We search among 8 chlorine-doped crystals that contain carbon for a crystal with a change in volume per atom of 5.24 %, within 0.07 %. We calculate the change in volume per atom for one candidate at a time with PBEsol in GPAW 26.7.0.

The following table collects the distance to the site's neighbours of each candidate as obtained in earlier calculations.

```
candidate,crystal structure,defect,mean distance to neighbours (Å)
ZrHf2C3,P-3m1,"Cl-doped, cell of 24 atoms",2.50
LiB3C3,Amm2,"Cl-doped, cell of 28 atoms",2.01
Al2CS,R3m,"Cl-doped, cell of 28 atoms",2.52
TaNbC2,P-3m1,"Cl-doped, cell of 32 atoms",2.52
SiC,wurtzite,"Cl-doped, cell of 36 atoms",2.40
WMo3C4,P6_3/mmc,"Cl-doped, cell of 32 atoms",2.35
Ge3C2S2,P3,"Cl-doped, cell of 28 atoms",2.54
W2C,P-31m,"Cl-doped, cell of 27 atoms",2.32
```

The choice of candidates follows a trend seen in earlier results for chlorine-doped crystals that contain carbon. In these, a larger distance to the site's neighbours usually comes with a smaller change in volume per atom. For Cl-doped W2C, the first candidate, the calculation gives 3.70 %. The result lies below the target, which points to Cl-doped LiB3C3 with its smaller distance to the site's neighbours of 2.01 Å. It yields 5.26 %. This makes it the crystal sought, and the search stops here.